# The substitution energy of hafnium-doped crystals and a search for a target value

This part looks for a crystal among 16 hafnium-doped crystals whose substitution energy is -0.6 eV, with a tolerance of 0.1 eV. Candidates are calculated one after the other with SevenNet-l3i5, using SevenNet. From previous calculations, the distance to the site's neighbours is known for all of the candidates. These values are collected in the table.

```
candidate,crystal structure,defect,mean distance to neighbours (Å)
ZrTiN2,R-3m,"Hf-doped, cell of 28 atoms",2.2393
NaFeAs,P4/nmm,"Hf-doped, cell of 24 atoms",2.7938
TiSi2,Fddd,"Hf-doped, cell of 36 atoms",2.7372
LiTiO2,I4_1/amd,"Hf-doped, cell of 32 atoms",2.0863
NbAl3,I4/mmm,"Hf-doped, cell of 36 atoms",2.8769
V,bcc,"Hf-doped, cell of 32 atoms",2.7202
Zr3TiO8,I-42m,"Hf-doped, cell of 24 atoms",2.0366
TaNbN2,Imm2,"Hf-doped, cell of 36 atoms",2.2395
Zr4Co7Si6,Im-3m,"Hf-doped, cell of 34 atoms",2.7540
Ti3Au,Pm-3n,"Hf-doped, cell of 32 atoms",3.0157
InN,rock salt,"Hf-doped, cell of 32 atoms",2.2443
TiC,rock salt,"Hf-doped, cell of 32 atoms",2.2304
Ti3NbSi8,Cm,"Hf-doped, cell of 24 atoms",2.7410
Nb3B2,P4/mbm,"Hf-doped, cell of 30 atoms",2.5093
TiNb3N4,P-6m2,"Hf-doped, cell of 32 atoms",2.2380
TiNbSi4,F222,"Hf-doped, cell of 36 atoms",2.8905
```

Previous results for hafnium-doped crystals indicate that the substitution energy is mostly higher where the distance to the site's neighbours is larger. This relation guided the search.

Starting with Hf-doped TiC, the substitution energy comes out as 0.2 eV.

The value is too high. The next choice is therefore Hf-doped Zr3TiO8, which has a smaller distance to the site's neighbours of 2.0366 Å, and its result is -0.6 eV.

The result is within the tolerance, which means this crystal is the answer, found after two runs.